A target maximum zone-centre phonon frequency without LO shift and where to find it among crystals with the half-Heusler structure

We want a crystal with a maximum zone-centre phonon frequency without LO shift of 142 cm⁻¹, give or take 6 cm⁻¹, from a set of 14 crystals with the half-Heusler structure. Each candidate gets its own SevenNet-0 calculation in SevenNet 0.13.0.

Earlier calculations give the volume per atom for each candidate:

| candidate | volume per atom (Å³) |
|---|---|
| HfCuSb | 22.95 |
| NaCuO | 12.64 |
| KAgO | 19.40 |
| AlCuAg | 17.46 |
| YHF | 13.93 |
| CeSO | 18.47 |
| NaAgO | 15.45 |
| ErAgSn | 25.35 |
| TaNiSi | 14.89 |
| MgHgBi | 28.85 |
| AlInCu | 18.91 |
| LiAgO | 13.34 |
| ZrCoP | 15.67 |
| HfZnSb | 24.57 |

The choice is guided by earlier results for crystals with the half-Heusler structure. There, crystals with a larger volume per atom mostly had a lower maximum zone-centre phonon frequency without LO shift. We start with TaNiSi and get 264 cm⁻¹. That is above the target. A crystal with a larger volume per atom should help, so KAgO (19.40 Å³) is next, giving 198 cm⁻¹. The linear estimate is a volume per atom of about 23.23 Å³. HfCuSb, whose volume per atom is 22.95 Å³, comes nearest and gives 168 cm⁻¹. Drawing a straight line through the last two results, the target should lie near a volume per atom of 26.03 Å³. The closest remaining candidate is ErAgSn (25.35 Å³), which gave 138 cm⁻¹. That matches 142 cm⁻¹ within the tolerance, so this is our crystal.